# Search among crystals that contain hafnium for a given formation energy

Among 15 crystals that contain hafnium, the workflow seeks one with a formation energy within 0.10 eV/atom of -3.10 eV/atom, calculating the formation energy with r2SCAN in the unnamed plane-wave code for one candidate at a time.

Candidates and their known mean atomic mass:

```
candidate           mean atomic mass (u)
HfSi3O8 (P-4m2)                    32.56
HfCdCu2O4 (P-3m1)                  60.25
LiMg14Hf (Amm2)                    32.86
ZrHf2NbN4 (P4/mmm)                 74.64
HfSnO4 (Pnc2)                      60.20
ZrHfSn (P-62m)                    129.47
LaHfAlPbO6 (F-43m)                 64.76
Zr2HfN3 (P-3m1)                    67.16
HfTaCN (P4/mmm)                    96.36
HfTiGe2 (P4/mmm)                   92.90
ZrHfC2 (P4/nmm)                    73.43
HfV3O8 (Pm)                        38.28
HfCu2GeO4 (P-3m1)                  55.28
Hf2TaN (Cmmm)                     137.98
Hf5NbB4 (P4/m)                    102.86
```

In earlier results on crystals that contain hafnium, mean atomic masses and formation energies mostly rise together, a higher mean atomic mass going with a higher formation energy. The search relies on this.

1. First, HfV3O8 is calculated. Its formation energy is -2.81 eV/atom.
2. Next, with a lower mean atomic mass: HfSi3O8 (32.56 u), giving -3.08 eV/atom.

The crystal therefore meets the target -3.10 eV/atom, which completes the search.